## Selecting among crystals of space group P-3m1 by density

The task is to find which of 12 crystals of space group P-3m1 has a density of 10.2 g/cm³, within 0.2 g/cm³. The density is calculated for one candidate at a time with PBE in the unnamed plane-wave code.

Already known for every candidate is the mean atomic mass, listed here:

| candidate | mean atomic mass (u) |
|---|---|
| In | 114.8 |
| CsGaCl2 | 68.4 |
| GaP2 | 43.9 |
| Nb3Si2 | 67.0 |
| Sc2SnSe5 | 75.4 |
| Ge | 72.6 |
| AlHgSe2 | 96.4 |
| Hg | 200.6 |
| Si3F2 | 24.5 |
| As2F3 | 41.4 |
| SnPb5Se6 | 135.7 |
| Si5P3 | 29.2 |

The choice of candidate follows a trend from earlier results for crystals of space group P-3m1: where the mean atomic mass is higher, the density is mostly higher as well.

Calculation of In comes first and gives 6.9 g/cm³. The result is too low, so the next candidate has a higher mean atomic mass: Hg, with 200.6 u. It gives 10.2 g/cm³. The result is close enough to the target, and the search stops at this crystal.